The question: at which biaxial strain in the (0001) plane does the density of Hf3N2 (R-3m) reach 13.885 g/cm³, within 0.040 g/cm³? We answer it with r2SCAN calculations in the unnamed code. The setting is limited to a fixed set. It can take -2, -1, 0, +1 and +2 %, and nothing in between.

We start at 0 %. The result is 13.503 g/cm³. So far the value is too low. Physics helps here: stretching a crystal usually lowers its density. The next run therefore uses -2 % and gives 13.898 g/cm³. This meets the target of 13.885 g/cm³. The search took two runs.